**RbZn4As3 (P4/mmm): finding the biaxial strain in the (001) plane that gives a chosen band gap**

The task is to find the biaxial strain in the (001) plane that gives RbZn4As3 (P4/mmm) a band gap of 1.330 eV, to within 0.020 eV. The band gap is calculated with PBE0 in the unnamed code. The crystal structures had been relaxed beforehand with a different method, PBE. Calculations can be run only at the settings -1.5, -0.75, 0 and +0.75 %.

A first calculation at 0 % gives 1.238 eV. The result lies below the target. A single run cannot reveal the trend, so the next run is at +0.75 %. The value there is 1.131 eV. A straight line through the last two runs reaches the target at about -0.64 %. The nearest available setting is -0.75 %, and it gives 1.337 eV. This lies within the tolerance. The search ends here.